## Search among crystals that contain rhenium for a crystal with a specified elastic constant C33

To identify a crystal with an elastic constant C33 of 385.41 GPa (tolerance 10.00 GPa) among 11 crystals that contain rhenium, PET-OMat-S calculations were run in UPET 0.3.1 for one candidate at a time. For each candidate, the volume per atom was already available from earlier calculations and is listed here.

\begin{tabular}{lr}
\hline
candidate & volume per atom (Å³) \\
\hline
MnAl2ReSn2 (P-4m2) & 18.42 \\
Ga2CuPt4Re (R-3m) & 15.06 \\
NbReW2 (P4mm) & 16.37 \\
RuRe (P3m1) & 14.41 \\
MnGa2Pt4Re (R-3m) & 15.43 \\
Re3P (I-42m) & 14.21 \\
ZrHfTi2Re8 (P3m1) & 16.94 \\
MnAl2RePb2 (P-4m2) & 19.88 \\
NiReP (P-62m) & 12.06 \\
GaRe3 (I4/mmm) & 14.94 \\
ScReC2 (P6\_3/mmc) & 10.85 \\
\hline
\end{tabular}

Earlier results for crystals that contain rhenium had shown a tendency for those with a larger volume per atom to have a lower elastic constant C33, and the search made use of this. The first candidate was NiReP, for which the elastic constant C33 came out as 395.74 GPa. The result was too high, so a crystal with a larger volume per atom was chosen next: Re3P, with a volume per atom of 14.21 Å³. It gave 384.99 GPa. This crystal met the requirement, and the search ended after two runs.